For Cd6Te2SeS3 (P3m1), the strain along [11-20] under uniaxial stress is sought that brings the volume per atom to 28.37 Å³, within 0.01 Å³, using PBEsol calculations in VASP 6.6.1. The accessible settings are limited to -1.5, -0.75, 0, +0.75 and +1.5 %.

Starting at 0 %, the value is 28.32 Å³. The value so far is too low. Since stretching a crystal usually gives it more volume, the next run uses +1.5 %, which gives 28.42 Å³.

A straight line through the last two runs reaches the target at about +0.75 %. The nearest available setting, +0.75 %, gives 28.37 Å³. Result: +0.75 %, giving 28.37 Å³, which meets the target after three runs.